The aim was a lattice parameter a of 9.09 Å for BaI2 (P-62m), to within 0.01 Å, by adjusting the share of I replaced by Te. The calculations used PBEsol in Quantum ESPRESSO 7.5. It should be said that the calculations are restricted to 0, 5.56, 8.33 and 16.67 %.

At 0 %, the calculation gives 9.05 Å.

Since the starting point was an extreme setting and the result was too low, the search can only move in one direction. The next candidate is 8.33 %, and it yields 9.13 Å.

A straight line through the last two runs reaches the target at about 4.2 %. The nearest available setting is 5.56 %, which gave 9.10 Å.

This lies within the tolerance, so the search ends here.